For Al4GaAsP4 (R3m), the pressure giving a lattice parameter c of 47.3830 Å within 0.0700 Å is located by calculations with GFN1-xTB in tblite. Calculations are available only at the following settings: 0, 2, 4, 6 and 8 GPa.

The first run, at 0 GPa, gives 48.1945 Å. It is known that pressure usually shortens the lattice parameters. As the value was too high, the search moved to 4 GPa, and the result was 47.3734 Å. This meets the target within the tolerance. In total, two runs were needed. Interpolation between the runs gives about 3.95 GPa as the setting for exactly 47.3830 Å.